We search for the biaxial strain in the (0001) plane at which the density of PbSbAsO6 (P-31c) reaches 6.64 g/cm³ within 0.01 g/cm³, computing each run with PBEsol in VASP 6.6.1. Runs are possible only at -2.4, -1.2, 0, +1.2 and +2.4 %, and the search therefore stays within this set.

At 0 %, the first calculation yields 6.72 g/cm³. So far the value is too high. We know that stretching a crystal usually lowers its density. The next run therefore uses +1.2 % and returns 6.64 g/cm³. The value falls within the tolerance. We stop the search.